The task was to find a crystal with a mean nearest-neighbour distance of 3.2887 Å, within 0.0500 Å, among 14 crystals of two elements. Calculations used r2SCAN+D4 in VASP 6.6.1, one crystal after another.

The table below lists the known mean atomic mass of each candidate.

| candidate | mean atomic mass (u) |
|---|---|
| LuSe (rock salt) | 127 |
| InSe (zinc blende) | 97 |
| NaCl (rock salt) | 29 |
| RbCl (rock salt) | 60 |
| BaAl4 (I4/mmm) | 49 |
| BaSe (rock salt) | 108 |
| LiH (rock salt) | 4 |
| KBr (P6_3/mmc) | 60 |
| MgAg2 (Cmcm) | 80 |
| AlSe (C2/m) | 53 |
| BP (zinc blende) | 21 |
| AlSb (R-3m) | 74 |
| KCl (rock salt) | 37 |
| MgF2 (CdI2 type) | 21 |

Earlier results for crystals of two elements showed a pattern. Those with a higher mean atomic mass mostly had a larger mean nearest-neighbour distance. This guided the choice.

We started with MgAg2. It gave 2.8202 Å. This was too low. We picked BaSe, with a higher mean atomic mass of 108 u. The result was 3.3130 Å. BaSe gave 3.3130 Å. That met the target of 3.2887 Å, after two runs.